Out of 15 crystals of space group I4/mmm that contain sulfur, which one has a density of 5.69 g/cm³, to within 0.10 g/cm³? I calculated the candidates one by one with PBE in the unnamed plane-wave code.

For each candidate, the known mean atomic mass is given in the following table.

```
candidate  mean atomic mass (u)
Ge5S                      65.87
Sn2PbS3                   90.13
CdTeS4                    61.38
InGe3S2                   66.14
MgCd2SO2                  52.20
PbS                      119.63
CaMg3S4                   30.15
Cd2S                      85.63
ZrSn2S3                   70.80
Mg4SiS2                   27.06
Ge2S                      59.11
BeCd3S4                   59.31
Y2GeS                     70.63
BeS2                      24.38
SbS                       76.91
```

In crystals of space group I4/mmm that contain sulfur, the mean atomic mass and density have tended to move together in earlier results: a higher mean atomic mass mostly means a higher density. That guides the search. I started with Cd2S, whose density comes out as 4.24 g/cm³. This is too low. Going to a higher mean atomic mass leads to PbS, at 119.63 u, which gives 7.33 g/cm³. The value is above the target. A crystal with a lower mean atomic mass is needed, so I took Sn2PbS3 (mean atomic mass of 90.13 u), and it gives 5.81 g/cm³. To sum up the three runs: the results and the search rule point to a mean atomic mass somewhere between 85.63 u and 90.13 u for the crystal we want. Looking through the candidates not yet tried, none has a mean atomic mass in that interval. The best result so far remains 5.81 g/cm³, for Sn2PbS3.